Calculations with CHGNet 0.3.0 in the chgnet package are used to search 13 films with (0001) faces for a surface energy of 0.66 J/m², within 0.05 J/m². One candidate is calculated at a time. The following table summarises the mean nearest-neighbour distance of the candidates, taken from earlier calculations.

\begin{tabular}{lrrr}
\hline
candidate & crystal structure & film & mean nearest-neighbour distance (Å) \\
\hline
SiO2(0001) & P3\_221 & 5.5 Å & 1.58 \\
Mg2Au3(0001) & P-3m1 & 11.2 Å & 2.74 \\
Co3Ir(0001) & P6\_3/mmc & 6.2 Å & 2.49 \\
Cs(0001) & hcp & 4.4 Å & 5.52 \\
Mn3Sn(0001) & P6\_3/mmc & 6.5 Å & 2.69 \\
Cu(0001) & P6\_3/mmc & 6.2 Å & 2.53 \\
Fe2O3(0001) & R-3c & 8.8 Å & 1.94 \\
Al(0001) & P6\_3/mmc & 6.9 Å & 2.84 \\
Ti2O3(0001) & R-3c & 6.9 Å & 1.92 \\
La(0001) & P6\_3/mmc & 9.1 Å & 3.70 \\
NbGe2(0001) & P6\_222 & 6.8 Å & 2.71 \\
Ti(0001) & hcp & 4.6 Å & 2.77 \\
Fe3Mo(0001) & P6\_3/mmc & 6.1 Å & 2.50 \\
\hline
\end{tabular}

For films with (0001) faces, earlier results indicate that the surface energy is mostly lower where the mean nearest-neighbour distance is larger. This trend is used to select the next candidate.

The search begins with Fe3Mo(0001). Its surface energy is calculated as 1.47 J/m². With the result too high, a candidate with a larger mean nearest-neighbour distance is selected, namely La(0001) at 3.70 Å. It yields 0.45 J/m². The result lies below the target, so Al(0001) is taken next because of its smaller mean nearest-neighbour distance of 2.84 Å. It gives 0.38 J/m². The value for Al(0001) departs from the target in the direction opposite to that expected. Factors other than the mean nearest-neighbour distance are therefore involved. The search is continued. With the result too low, a candidate with a smaller mean nearest-neighbour distance is selected, namely Mn3Sn(0001) at 2.69 Å. It yields 1.17 J/m². The result lies above the target, so Ti(0001) is taken next because of its larger mean nearest-neighbour distance of 2.77 Å. It gives 0.65 J/m². This crystal meets the target of 0.66 J/m² within the tolerance and is the one sought.